### Search among crystals that contain germanium for a crystal with a specified minimum direct gap

Among 13 crystals that contain germanium, the aim was to find one with a minimum direct gap of 1.439 eV within 0.100 eV. The minimum direct gap was calculated for one candidate at a time with WC in GPAW. These calculations were performed on structures previously relaxed with PBE.

Known values of the mean atomic mass for all candidates were as follows.

```
candidate         mean atomic mass (u)
GeO2 (Fd-3m)                     34.88
Ge2N2O (Cmc2_1)                  37.85
In2SiGeO7 (Cm)                   40.21
SiGeC14 (Imm2)                   16.80
Zr3Ge3N8 (R3)                    43.12
GeSn5O6 (Cm)                     63.51
Ge3TeSeS (P3m1)                  76.09
HfSiGeO6 (P2)                    41.69
GeSnN2 (Ima2)                    54.84
Si3GeO8 (C2)                     23.74
HfSi2GeO8 (P2/m)                 36.27
ZrHfGe2O8 (Pm)                   45.25
Si2GeO6 (C2)                     24.98
```

The choice was guided by earlier results for crystals that contain germanium, in which a higher mean atomic mass mostly went with a smaller minimum direct gap.

Starting with GeO2, we obtained 2.660 eV.

As the last result was too high, the search moved to a higher mean atomic mass and took ZrHfGe2O8 (45.25 u), giving 1.546 eV.

The value was above the target. A crystal with a higher mean atomic mass, GeSnN2 at 54.84 u, was calculated next and yielded 1.504 eV.

With this result, the crystal that was looked for had been found.